## Screening crystals of space group I-42m by band gap

The search asks which of 10 crystals of space group I-42m has a band gap of 3.317 eV, within 0.100 eV. The band gap is calculated with revPBE in SIESTA, one candidate at a time. Structural relaxation was done in a separate, earlier step with PBE, and the values here were computed on the resulting structures. The known mean atomic masses of the candidates are given in the table that follows.

| candidate | mean atomic mass (u) |
|---|---|
| SrSn2PbO6 | 62.8 |
| Si7Ge | 33.7 |
| SrNb2PbO6 | 57.7 |
| ZrHf2SnO8 | 57.9 |
| ZrHf3O8 | 62.9 |
| ZrSn3O8 | 47.9 |
| SrTi2PbO6 | 48.7 |
| ZrHf2TiO8 | 52.0 |
| SrHf2PbO6 | 74.8 |
| SrZr2PbO6 | 57.3 |

Earlier results for crystals of space group I-42m show that those with a higher mean atomic mass mostly have a larger band gap, and this guided the choice of candidates. The first candidate is Si7Ge, which gives 0.580 eV. To bring the value up, the search turns to SrZr2PbO6, which has a higher mean atomic mass of 57.3 u. Its result is 3.389 eV. With this the search ended, since this crystal meets the target of 3.317 eV, after two runs in total.